Finding the biaxial strain in the (0001) plane that gives ScAlO3 (R3c) a chosen mean nearest-neighbour distance

For ScAlO3 (R3c), we search for the biaxial strain in the (0001) plane that brings the mean nearest-neighbour distance to 1.939 Å, accepting any result within 0.002 Å. All runs use SevenNet-0 in SevenNet 0.13.0. Runs are available at -1.5, 0, +1.5 and +3 % and at no other settings.

The search opens with a run at 0 %, which gives 1.925 Å.
The value obtained so far is too low. Since stretching a crystal usually moves its atoms apart, the next run uses +1.5 %, which gives 1.940 Å.
With this result inside the tolerance, we stop after two runs.